We searched for the share of Cl replaced by Br that brings the lattice parameter a of SrHCl (P4/nmm) to 4.0849 Å within 0.0070 Å, calculating each setting with PET-OMAD-S in UPET. The available runs are restricted to 0, 25, 50, 75 and 100 %, and intermediate settings were not computed.

The first run, at 100 %, gives 4.1834 Å. With the first run at an extreme setting giving too high a value, there was only one way to go, and 50 % was run next, giving 4.1070 Å. A straight line through the last two runs reaches the target at about 36 %. The nearest available setting is 25 %, which gives 4.0865 Å. That settles it: 25 % gives 4.0865 Å, which meets the target.